Calculations with PET-MAD-S 1.6 in UPET are used to determine the strain along [1-100] under uniaxial stress at which the mean nearest-neighbour distance of MgZn5O6 (P3m1) equals 1.968 Å, within 0.001 Å. Calculations are available only at the following settings: -3, -1.5, 0, +1.5 and +3 %.

A first calculation at +3 % gives 1.975 Å. It is known that stretching a crystal usually moves its atoms apart. As the value was too high, the search moved to +1.5 %, and the result was 1.972 Å.

A linear estimate based on the last two runs points to about −0.5 %, and the nearest available setting, 0 %, yields 1.969 Å. This lies within the tolerance of the target value, and the search ends here.